# Matching a required volume per atom within a set of crystals that contain sodium

I ask which of 13 crystals that contain sodium has a volume per atom of 19.230 Å³, within 0.600 Å³, and calculate the volume per atom one candidate at a time with PBE in VASP.

The mean atomic mass is already known for every candidate and is listed below.

| candidate | mean atomic mass (u) |
|---|---|
| NaLiS2 (P6_3/mmc) | 23.5 |
| Na4PBr2N (P3m1) | 37.1 |
| Na2La2SeO3 (Imm2) | 56.3 |
| Na2In3Sn2Pb (Pmmm) | 104.4 |
| NaAsF4 (R-3m) | 29.0 |
| KNaGeAs2 (C2) | 56.9 |
| Na3Li3Bi2 (P3m1) | 63.5 |
| KNaGeAs2 (Ima2) | 56.9 |
| Na2TaNbO6 (P4/mmm) | 41.6 |
| Cs2NaAgF6 (I4/mmm) | 51.1 |
| KNa3Se2 (P-4m2) | 44.3 |
| Na2LiS3 (Amm2) | 24.8 |
| NaLiNbSe2 (P3m1) | 56.2 |

Among crystals that contain sodium, a higher mean atomic mass has mostly gone with a larger volume per atom in earlier results, and I rely on this to choose among the candidates.

I begin with KNaGeAs2 (Ima2) and find a volume per atom of 29.256 Å³.

Since the value is too high, the next candidate should have a lower mean atomic mass. I take Na2LiS3 (24.8 u), which yields 21.119 Å³.

The result exceeds the target. I therefore choose NaLiS2, whose mean atomic mass is lower at 23.5 u, and obtain 19.599 Å³.

I therefore take this crystal as the one I was looking for, since its result meets the target within the tolerance. In total I made three runs.